The aim is to locate the biaxial strain in the (0001) plane for which the density of Ni3Pt (R-3m) comes to 13.4 g/cm³ within 0.1 g/cm³, using PBEsol in SIESTA. Only -2.25, -1.5, -0.75 and 0 % are available as settings for the runs.

A first calculation at 0 % comes out at 13.0 g/cm³. Because stretching a crystal usually lowers its density, a result that is too low points toward -1.5 %. Running that setting gives 13.2 g/cm³. The change was in the right direction, though not enough of it, so the next run continues to -2.25 %. The result is 13.4 g/cm³. This is close enough to the target of 13.4 g/cm³, and the search ends after three runs.